For CdRh2Sn (Heusler), we seek the pressure at which the volume per atom equals 15.492 Å³ within 0.030 Å³, using PBEsol calculations in VASP 6.6.1. For reference, the available settings are 0, 2.5, 5 and 7.5 GPa, and no others.

At 0 GPa, the first calculation yields 16.110 Å³. So far the result is too high, and pressure lowers the volume per atom. The search therefore continues with 2.5 GPa, and the value becomes 15.893 Å³. A linear estimate based on the two most recent runs points to about 7.1 GPa. Running at the nearest setting, 7.5 GPa, gives 15.508 Å³. The result meets the target within the tolerance, which ends the search after three runs.